Using LAMMPS 22 Jul 2025 with rigid-ion Morse, we searched for the strain along [001] under uniaxial stress that brought the volume per atom of BaSrTi2O6 (P4/mmm) to 12.51 Å³, within a tolerance of 0.01 Å³. Only the settings -1.5, -0.75, 0, +0.75 and +1.5 % were available for the calculations.

The search began at 0 %, which gave 12.45 Å³.

The next step followed from the fact that stretching a crystal usually gives it more volume. Given that the value so far was too low, +0.75 % was evaluated and produced 12.48 Å³.

A straight line through the last two runs reached the target at about +1.50 %. The nearest available setting, +1.5 %, gave 12.51 Å³.

With this value within the tolerance, the search ended.